## Choosing the strain along [100] under uniaxial stress for a target mean nearest-neighbour distance in TaVN2 (Pmm2)

We want to know at what strain along [100] under uniaxial stress the mean nearest-neighbour distance of TaVN2 (Pmm2) comes to 2.1154 Å, give or take 0.0010 Å. To find out, we run PET-OMAD-S in UPET. The settings we are able to run are -3, -2, -1 and 0 %, and no others.

Our starting point is -3 %, with a result of 2.1013 Å.

A value that is too low has to be corrected, and because stretching a crystal usually moves its atoms apart, the correction means going to -2 %. That run gives 2.1080 Å.

From the last two runs, a linear estimate puts the target at roughly -0.9 %. We run at -1 %, as close as we can get, and obtain 2.1150 Å.

The result lies within the tolerance, which completes the search.